## The volume per atom of crystals of four elements: a targeted search

Aim of this experiment: find, among 14 crystals of four elements, one with a volume per atom of 23.561 Å³ (tolerance 0.700 Å³). Method: PBE+D3 in CP2K, one candidate after the other. The table below lists the mean atomic mass of each candidate, which is already known.

| candidate | mean atomic mass (u) |
|---|---|
| AlGaIn2O6 (R3) | 42 |
| AlInBiP (P3m1) | 95 |
| CaGaSiH (P3m1) | 35 |
| Sb6Te4Se3S2 (Cm) | 103 |
| Ga2InAs2P (P3m1) | 73 |
| BiAsPI (P3m1) | 110 |
| Ga2InSbP2 (P3m1) | 73 |
| Cs2InAuBr6 (Fm-3m) | 106 |
| Al2Ga3Sb3As2 (Imm2) | 78 |
| GaInAsP (P3m1) | 73 |
| Ca4B3SbO10 (Cm) | 26 |
| CaMgC2O6 (R-3) | 18 |
| Ga2In2AsP3 (Pm) | 67 |
| In2BAsP2 (I-4m2) | 63 |

The choice is guided by earlier results for crystals of four elements. In those, crystals with a higher mean atomic mass mostly show a larger volume per atom. We start with GaInAsP and obtain a volume per atom of 24.796 Å³. That is too high, so a crystal with a lower mean atomic mass is next: Ga2In2AsP3, with a mean atomic mass of 67 u. It gives 23.943 Å³. This value matches the target of 23.561 Å³, so the crystal is the one sought, and we stop here.